Adjusting the pressure to obtain a target density for Ba2NbBiO6 (P4/mmm)

We searched for the pressure that brought the density of Ba2NbBiO6 (P4/mmm) to 7.65 g/cm³, within 0.04 g/cm³, using PBE calculations performed with VASP. The grid of settings comprised 0, 4, 8, 12 and 16 GPa only.

The initial setting was 8 GPa, giving 7.29 g/cm³. The result was too low. It is known that pressure raises the density. The search therefore moved to 12 GPa, and this run gave 7.48 g/cm³. According to a linear estimate based on the last two runs, the target lay at about 15.6 GPa. The next run was therefore made at 16 GPa, giving 7.66 g/cm³. This was within the tolerance, and the search ended.